## Point defects in crystals that contain arsenic screened by change in volume per atom

Among 13 point defects in crystals that contain arsenic, one with a change in volume per atom of 2.311 %, within 0.200 %, was sought. Each candidate was calculated in turn with GFN1-xTB in tblite 0.8.0.

The table below lists the distance to the site's neighbours of the candidates, taken from earlier calculations.

| candidate | crystal structure | defect | mean distance to neighbours (Å) |
|---|---|---|---|
| Al2AsP | Cm | Zn-doped, −3.6% biaxial strain in the (11-20) plane, cell of 36 atoms | 2.4954 |
| Al3Ga2SbAs4 | R3m | Si-doped, cell of 40 atoms | 2.3906 |
| Al5AsP4 | I-4m2 | S-doped, cell of 30 atoms | 2.4352 |
| GaInAsP | R3m | Al-doped, cell of 28 atoms | 2.3843 |
| Al2Ga5As7 | R3m | Ge-doped, cell of 42 atoms | 2.5394 |
| GaAlAs2 | R3m | Be-doped, cell of 32 atoms | 2.3420 |
| Al2GaAs2P | Cm | Te-doped, cell of 36 atoms | 2.6467 |
| Al5GaAs2P4 | Cm | 12.5% C | 2.1001 |
| Al5GaAs6 | Cm | S-doped, cell of 36 atoms | 2.4509 |
| Ga6SbAs5 | P3m1 | Si-doped, cell of 36 atoms | 2.3879 |
| Al2GaAs3 | I-4m2 | 16.7% S | 2.4786 |
| AlAs | wurtzite | P-doped, cell of 36 atoms | 2.3613 |
| Al6As5P | Cm | Sb-doped, cell of 24 atoms | 2.5647 |

Candidates were chosen using a trend seen in earlier results for point defects in crystals that contain arsenic, where a larger distance to the site's neighbours mostly came with a larger change in volume per atom. The search began with Si-doped Al3Ga2SbAs4, whose change in volume per atom came out as 0.278 %. The result was below the target, and the next candidate was chosen with a larger distance to the site's neighbours. This was Ge-doped Al2Ga5As7 (2.5394 Å), which gave 1.169 %. The value fell short of the target, so the search moved to a larger distance to the site's neighbours, taking Te-doped Al2GaAs2P (2.6467 Å). It gave 2.509 %. This was the crystal that had been looked for, and the search ended after three runs.